**The Fermi velocity as a search criterion across crystals of space group Cmme**

Target: a Fermi velocity of 5.859 ×10⁵ m/s, within 0.100 ×10⁵ m/s. Candidates: 9 crystals of space group Cmme. Method: PBEsol in VASP, one candidate per run.

The mean nearest-neighbour distance of the candidates, from earlier calculations, is listed below.

```
candidate,mean nearest-neighbour distance (Å)
NbAg,2.76
NbMo,2.71
FeCo,2.41
AgMo,2.67
TaW,2.73
AgW,2.71
MnFe,2.38
TiMo,2.65
FeMo,2.49
```

This trend holds for crystals of space group Cmme in earlier results: a larger mean nearest-neighbour distance mostly means a higher Fermi velocity. It guides the next choice.

The first candidate is AgW. Its Fermi velocity comes out at 5.657 ×10⁵ m/s. Since the value is too low, we try TaW. Its mean nearest-neighbour distance of 2.73 Å is larger. The result is 5.850 ×10⁵ m/s. TaW yields 5.850 ×10⁵ m/s, which meets the target. The search ends here.